The aim was to find the biaxial strain in the (0001) plane at which the minimum direct gap of Ga5As2P3 (R3m) reached 0.639 eV, within 0.005 eV. This was determined by calculations with LDA in Quantum ESPRESSO 7.5. Structural relaxation had been carried out earlier with a different method, PBE. Only the settings -2.25, -1.5, -0.75 and 0 % were open to calculation.

At 0 %, the starting point, the result was 0.589 eV. At the outermost setting, the first run had returned a value below the target. The search continued on the one remaining side with -1.5 %, which gave 0.677 eV.

The straight line through the two most recent results crossed the target near -0.85 %. At -0.75 %, the nearest available setting, the result was 0.639 eV. The result lay within the tolerance around the target of 0.639 eV, so no further run was made.